**Finding the thickness of a film with (100) faces that gives KAlF4 (I-4m2) a target band gap**

Which thickness of a film with (100) faces gives KAlF4 (I-4m2) a band gap of 5.877 eV, to within 0.006 eV? Runs with LDA in GPAW settle the question. A separate PBE relaxation fixed the crystal structures before this step. You can run the calculation only at 7.3, 11, 14.6 and 18.3 Å.

The search begins at 18.3 Å, which gives 5.790 eV. The first value is too low, and the setting behind it already lies at the edge of the range. The remaining candidates all lie on one side, and 11 Å comes next. It yields 5.892 eV.

The target lies between the results at 11 Å and 18.3 Å, so the next run uses 14.6 Å, between the two. It gives 5.878 eV. With this result the search is complete.